## Crystals of three elements screened for a target volume per atom

Which of 13 crystals of three elements has a volume per atom of 11.918 Å³, within 0.500 Å³? The volume per atom is calculated for one candidate at a time, with PET-MAD-S 1.6 in UPET. The following table gives the known mean atomic mass of every candidate.

```json
[
  {"candidate": "HfTiN", "structure": "Cmmm", "mean atomic mass (u)": 80},
  {"candidate": "InPt5P", "structure": "P4/mmm", "mean atomic mass (u)": 160},
  {"candidate": "RuSbS", "structure": "P2_1/c", "mean atomic mass (u)": 85},
  {"candidate": "Ta3Al3C5", "structure": "P6_3/mmc", "mean atomic mass (u)": 62},
  {"candidate": "TaNb2N3", "structure": "Immm", "mean atomic mass (u)": 68},
  {"candidate": "TiMoN", "structure": "I-4m2", "mean atomic mass (u)": 53},
  {"candidate": "Y3TlC", "structure": "Pm-3m", "mean atomic mass (u)": 97},
  {"candidate": "Li3Mg2Bi2", "structure": "C2/m", "mean atomic mass (u)": 70},
  {"candidate": "Si3SnC4", "structure": "R3m", "mean atomic mass (u)": 31},
  {"candidate": "SrAgN", "structure": "P4_2/mmc", "mean atomic mass (u)": 70},
  {"candidate": "Sc4GaN5", "structure": "C2/m", "mean atomic mass (u)": 32},
  {"candidate": "ZrNb3N4", "structure": "C2/m", "mean atomic mass (u)": 53},
  {"candidate": "TiAlN2", "structure": "P-4m2", "mean atomic mass (u)": 26}
]
```

For crystals of three elements, earlier results indicate that a higher mean atomic mass mostly goes with a larger volume per atom, and the choice of candidates is guided by this.

For RuSbS, taken first, the result is 18.517 Å³. Since the value lies above the target, Sc4GaN5 follows, with its lower mean atomic mass of 32 u. It yields 10.948 Å³. Too low. We move to a higher mean atomic mass and take TiMoN, whose mean atomic mass is 53 u. The result is 11.967 Å³. Since this is within the tolerance, this crystal is the one that was looked for.